### Finding the biaxial strain in the (100) plane at which HfV2H4 (I4_1/a) reaches a target mean nearest-neighbour distance

At which biaxial strain in the (100) plane does the mean nearest-neighbour distance of HfV2H4 (I4_1/a) reach 1.8299 Å, within 0.0010 Å? We answer this with PBE calculations in VASP 6.6.1. The available settings are -2, -1, 0, +1 and +2 %. Runs at any other setting are not possible.

We start at +2 %. The result is 1.8443 Å. The last run gives a value that is too high. The next setting follows from the fact that stretching a crystal usually moves its atoms apart. It is 0 %, and it gives 1.8305 Å. This meets the target. At 0 %, the value is 1.8305 Å. The search took two runs.